Finding a target elastic constant C11 among crystals that contain nitrogen

Among 11 crystals that contain nitrogen, we seek one whose elastic constant C11 is 625.20 GPa, to within 20.00 GPa. Runs in SIESTA with PBEsol give the elastic constant C11 candidate by candidate. Earlier calculations give the formation energy of each candidate:

```
candidate          formation energy (eV/atom)
TiNb2MoN4 (P3m1)                       -1.461
Zr4C3N (Pm-3m)                         -1.327
HfN (rock salt)                        -2.148
HfMoN2 (P-3m1)                         -1.256
CdCN2 (R-3m)                            0.001
Al2PN (P3m1)                           -0.778
Li4BrN (R-3m)                          -0.998
B2PN (P-4m2)                           -0.522
Hf2SN2 (P6_3/mmc)                      -2.096
ZrNbCN (P4/mmm)                        -1.369
YAlN2 (P4/mmm)                         -1.385
```

Earlier results on crystals that contain nitrogen guide the selection. Where the formation energy is higher, the elastic constant C11 is mostly lower.

The first candidate is CdCN2, with an elastic constant C11 of 118.29 GPa.

The value is too low. Next comes TiNb2MoN4, with a lower formation energy of -1.461 eV/atom, and it gives 565.21 GPa.

The result stays under the target. The next candidate, Hf2SN2, has a lower formation energy (-2.096 eV/atom) and gives 301.08 GPa.

Against the rule of thumb, Hf2SN2 lands further from the target. The formation energy is clearly not the only factor. Since the value is too low, we choose HfN, whose formation energy is lower at -2.148 eV/atom. Its result is 627.78 GPa.

This crystal is the one the search looks for, and the search ends after four runs.